Search for the strain along [11-20] under uniaxial stress that sets the transverse strain of SiC (R3m)

At what strain along [11-20] under uniaxial stress does the transverse strain of SiC (R3m) reach -0.26 %, within 0.02 %? Calculations with PBEsol in Quantum ESPRESSO are used to answer this. Calculations are available only at -1.6, -0.8, +0.8 and +1.6 %.

We start at -0.8 %, which gives 0.12 %.
So far the value is too high. The next setting, +0.8 %, is chosen on the side indicated by the fact that a crystal that is stretched in one direction usually shrinks across it, and it gives -0.12 %.
From a linear estimate through the last two points, the target lies at about +1.73 %. The run at the nearest available setting, +1.6 %, gives -0.25 %.
With this result inside the tolerance, the search is complete after three runs.

Below, the runs described in this section are listed in the order of execution.

```
strain (%)  transverse strain (%)
-0.8                         0.12
0.8                         -0.12
1.6                         -0.25
```